In this example we had 13 crystals of space group Cm and wanted to find one with a longitudinal speed of sound of 7.46 km/s, within 0.20 km/s. We calculated the longitudinal speed of sound with PBEsol in the unnamed plane-wave code, one candidate at a time.

For every candidate, the mean atomic mass was known in advance. It is given in the table below.

```
candidate     mean atomic mass (u)
Al6SbAs4P                       51
Mg3Be2CdTe6                     81
Mg2ZrTi3O10                     28
AlGaIn4As6                      84
CdCu2PbTeS3                     84
K2Li3TlI3Br3                    77
Al3Ga3AsP5                      43
Sc3AlBN5                        24
Ge6Te2Se3S                      80
Al7AsP6                         32
Mg2Cd2Se3S                      68
Al2GaInSbAs3                    73
TiW2CN2                         76
```

We used a trend seen in earlier results for crystals of space group Cm: those with a higher mean atomic mass mostly had a lower longitudinal speed of sound. This guided which candidate we picked.

Our first calculation was for AlGaIn4As6, which gave 4.33 km/s.

The result was below the target. We therefore picked Al6SbAs4P, with a lower mean atomic mass of 51 u, and got 5.74 km/s.

We were below the target. Following the rule of thumb, we tried Al7AsP6, whose mean atomic mass of 32 u is lower. The result was 7.50 km/s.

The search was finished. Al7AsP6 had a value of 7.50 km/s, which met the target of 7.46 km/s, after three runs.